Which of 15 crystals of three elements has a formation energy of -0.8726 eV/atom, within 0.1000 eV/atom? We calculate the formation energy one candidate at a time with PBE in CP2K.

The following table gives the known mean atomic mass for each candidate.

| candidate | mean atomic mass (u) |
|---|---|
| TiSi3O8 (Cmmm) | 21.7 |
| Ni2Pt4Si3 (Amm2) | 109.1 |
| CoNi2Sn6 (I4/mmm) | 98.7 |
| VWSi4 (C2/m) | 57.9 |
| ScGa3N4 (Pm-3m) | 38.8 |
| Ni4Si3Ge (P2_1) | 49.0 |
| AuRhPb4 (I422) | 188.1 |
| InAuSb2 (R3m) | 138.8 |
| Ta2NbCo9 (P4/mmm) | 82.1 |
| LaTaO4 (Pmn2_1) | 64.0 |
| YGaP2 (P-4m2) | 55.1 |
| LuVO4 (I4_1/amd) | 48.3 |
| Si5GeN8 (I-4) | 23.2 |
| Ti6Si2B (P-62m) | 39.4 |
| WGeO4 (Pmn2_1) | 53.4 |

For crystals of three elements, earlier results show that the formation energy mostly rises with the mean atomic mass, with a higher mean atomic mass giving a higher formation energy. This steers the search.

The search begins with VWSi4. Its formation energy is -0.3506 eV/atom. Too high. We therefore turn to ScGa3N4, whose mean atomic mass is lower at 38.8 u, and obtain -0.4400 eV/atom. To bring the value down, we take TiSi3O8, a crystal with a lower mean atomic mass of 21.7 u. The result is -2.6060 eV/atom. To bring the value up, we take Si5GeN8, a crystal with a higher mean atomic mass of 23.2 u. The result is -0.8610 eV/atom. This crystal meets the criterion, and the search closes.